## A crystal with a target shear modulus among crystals that contain tantalum

The question is which of 10 crystals that contain tantalum has a shear modulus within 6.0 GPa of 42.8 GPa. Calculations with PET-OMat-S in UPET 0.3.1 are made for one candidate after another.

The table below lists the formation energy for each candidate. The values come from earlier calculations.

| candidate | structure | formation energy (eV/atom) |
|---|---|---|
| HfTaC2 | P-6m2 | -0.596 |
| TiTaRu2 | P2/m | -0.161 |
| Ta2V3CN4 | Amm2 | -0.978 |
| ZrTiTa2Co8 | P3m1 | -0.263 |
| TiTaIrMo | F-43m | -0.575 |
| HfTa3C4 | Pm-3m | -0.748 |
| Ta8Pt | I4/mmm | -0.191 |
| Ta4Nb2N3 | Cm | -0.925 |
| Ta7W | P2/m | -0.013 |
| TaNb2MoAs8 | Pm | -0.401 |

Among crystals that contain tantalum, a higher formation energy mostly goes with a lower shear modulus, as earlier results show. The search uses this to choose the next candidate. The search starts with Ta4Nb2N3, which gives 114.4 GPa. Since the result is too high, TiTaIrMo is chosen next for its higher formation energy of -0.575 eV/atom. It yields 106.9 GPa. The result is above the target. The next candidate, Ta8Pt, has a higher formation energy of -0.191 eV/atom and gives 57.5 GPa. A straight line through the last two results puts the target at a formation energy of about -0.077 eV/atom. Of the crystals left, Ta7W comes nearest (-0.013 eV/atom) and gives 39.7 GPa. Ta7W meets the target of 42.8 GPa with 39.7 GPa. The search ends after four runs.